# Which biaxial strain in the (001) plane brings the density of NaAu2 (cubic Laves) to its target value

The question for this part of the work was at what biaxial strain in the (001) plane the density of NaAu2 (cubic Laves) comes to 11.60 g/cm³, within 0.01 g/cm³. We answered it with PBEsol calculations in SIESTA 5.4.2. The set of settings we were able to run comprises -1.5, -1, -0.5 and 0 % and nothing else.

A first run at 0 % yielded 11.46 g/cm³. Since stretching a crystal usually lowers its density, and the value found so far was too low, the search shifted to −1 %, where the result was 11.56 g/cm³. The last two runs, joined by a straight line, point to about −1.40 %. At −1.5 %, the nearest setting we could use, the calculation gave 11.60 g/cm³. That is close enough to the target of 11.60 g/cm³, and no further runs were needed.